## Finding a crystal with a given minimum direct gap among crystals that contain lithium

The target is a minimum direct gap of 2.62 eV, with a tolerance of 0.08 eV. There are 11 crystals that contain lithium to choose from. We calculate them one at a time, with optB88-vdW in SIESTA. Here is a table of the volume per atom for all candidates. The values come from earlier calculations.

```
candidate           volume per atom (Å³)
NaLiCrO4 (Cmcm)                   12.690
LiScO2 (P4_12_12)                 13.176
LiLaH2F2 (R3m)                    12.376
NaLiTaNbO6 (C2)                   13.094
Li3Sb (P6_3/mmc)                  19.968
LiH2N (P4_2/ncm)                   7.253
LiLu4GaS8 (F-43m)                 23.067
Li2TaVO6 (R3)                     10.194
LiScS2 (R-3m)                     17.992
Li2CuCl3 (P-3m1)                  17.086
SrLiZrNbO6 (F-43m)                13.478
```

For crystals that contain lithium, a larger volume per atom mostly goes with a smaller minimum direct gap. Earlier results show this. It helps us pick the next candidate.

Let us begin with LiScS2. Its minimum direct gap is 2.38 eV. The value lies below the target. The next candidate should have a smaller volume per atom. Li2CuCl3 has 17.086 Å³, and it gives 2.65 eV. So this crystal matches the target of 2.62 eV. We can stop the search now.